**Screening crystals that contain mercury for a specified longitudinal speed of sound**

With Stillinger-Weber in LAMMPS 22 Jul 2025, 14 crystals that contain mercury are calculated one at a time until a longitudinal speed of sound within 0.1 km/s of 4.1 km/s is found. The table below lists the volume per atom of each candidate, taken from earlier calculations.

```
candidate      structure  volume per atom (Å³)
Zn5Hg3SeS7          P3m1                  22.1
Cd5HgSeS5           P31m                  25.3
Cd3Hg2Te3Se2         R3m                  31.4
Zn2HgSe2S          I-4m2                  23.5
Cd4HgTe4S           Imm2                  31.9
HgTe              P6_422                  31.3
ZnCdHg4Te3Se3         Cm                  29.8
Zn3CdHgSe5          Imm2                  24.7
ZnHg3Te2Se2           Cm                  29.3
Zn4CdHgS6             Pm                  21.5
ZnCdHg2S4           Amm2                  23.7
Hg5Te2Se3            R3m                  30.3
HgCdTe2             P3m1                  33.8
Zn4Hg4Te5S3         P3m1                  27.1
```

Among crystals that contain mercury, earlier calculations indicate that a larger volume per atom usually goes with a lower longitudinal speed of sound, and the search is guided accordingly. First to be calculated is HgTe, with 2.7 km/s. Since the value lies below the target, Zn2HgSe2S is chosen for its smaller volume per atom of 23.5 Å³. Its result is 4.1 km/s. That identifies the crystal in question, and the search stops here.